# Screening crystals of space group P3m1 that contain selenium by density

Search among 13 crystals of space group P3m1 that contain selenium for a density of 4.85 g/cm³ within 0.10 g/cm³, calculating one candidate at a time with rev-vdW-DF2 in VASP 6.6.1. Each candidate with its known mean atomic mass:

\begin{tabular}{lr}
\hline
candidate & mean atomic mass (u) \\
\hline
ScInSe3 & 79.34 \\
NbSn4Se2S8 & 65.48 \\
W3MoSeS7 & 79.24 \\
In3GeSbSe7 & 90.97 \\
HfTaSe3S & 104.74 \\
GaGe2SbSe5 & 81.29 \\
ReMoTeSeS2 & 92.14 \\
GaIn7GeSe7 & 93.68 \\
TiWTe2Se2 & 107.47 \\
Re4Te6SeS & 135.12 \\
W3MoSe6S2 & 98.78 \\
Ga2Tl2TeSe3 & 114.09 \\
GaInTeSe & 97.78 \\
\hline
\end{tabular}

Among crystals of space group P3m1 that contain selenium, a higher mean atomic mass has mostly gone with a higher density in earlier results. The choice follows this.

The first candidate, ReMoTeSeS2, gives 7.73 g/cm³. This is too high, so a crystal with a lower mean atomic mass is taken next: NbSn4Se2S8, whose mean atomic mass is 65.48 u. It gives 4.76 g/cm³. This is the crystal sought, found after two runs.